Which of 11 crystals of space group C2 has a Young's modulus of 305 GPa, within 9 GPa? The Young's modulus is calculated for one candidate at a time, with PET-OMat-S in UPET. We start from known values of the volume per atom. Earlier calculations give them for all candidates, as listed below.

```
candidate,volume per atom (Å³)
VCrP8,15.4
Cd2Ge2As3P,25.5
VCo2Ni2Mo,11.8
Ta3NbP4,16.0
TaCrP8,16.1
Ta2NbSi3Ge3,15.6
Cd2Ge2Bi3P,32.5
ScGa2InB4N8,9.0
NbCrP8,16.2
Ta3SiGe5,16.2
TiMoN,12.3
```

For crystals of space group C2, earlier results link the volume per atom and the Young's modulus. A larger volume per atom mostly means a lower Young's modulus. The choice of candidates follows this rule. Ta3SiGe5 is the first candidate. It gives 239 GPa. Too low. A crystal with a smaller volume per atom is next. VCo2Ni2Mo has 11.8 Å³ and gives 218 GPa. VCo2Ni2Mo does not follow the rule of thumb. Its result lies further from the target, which shows that the volume per atom is not all that counts. The search continues. Since the value is too low, we move to a smaller volume per atom. The candidate is ScGa2InB4N8 (9.0 Å³), which gives 301 GPa. The result is close enough to the target of 305 GPa. This crystal is the answer, found after three runs.